**Worked example: the strain along [001] under uniaxial stress at which SnO2 (rutile) reaches a given minimum direct gap**

The task is to find the strain along [001] under uniaxial stress at which SnO2 (rutile) has a minimum direct gap of 2.79 eV, within 0.01 eV. Each trial is an HSE06@PBE calculation in GPAW. It should be borne in mind that the atomic positions and cell shapes come from a prior relaxation with PBEsol. The settings at which a run can be made are -3, -2, -1 and 0 %, and none besides.

At -3 % the calculation gives 2.93 eV.

The opening run, at an extreme setting, gave too high a value. That leaves settings on a single side. Next is -1 %, with a result of 2.79 eV.

We are within the tolerance, so the search is complete.